### Finding the biaxial strain in the (0001) plane at which YIn2BiO6 (P-3m1) reaches the wanted density

The task was to find, by calculation with PBEsol in VASP 6.6.1, the biaxial strain in the (0001) plane at which YIn2BiO6 (P-3m1) has a density of 6.936 g/cm³ within 0.010 g/cm³. I should say that runs are possible at 0, +1.5, +3 and +4.5 % and at nothing in between.

I started at 0 %, which gave 7.093 g/cm³. The value so far is too high. Since stretching a crystal usually lowers its density, the next setting belongs on the side that corrects this, so I tried +3 %, which gives 6.934 g/cm³.

That meets the target within the tolerance, so there was no need to go further. In all, the search used two runs. Interpolating between the runs, exactly 6.936 g/cm³ would be reached at about +2.96 %.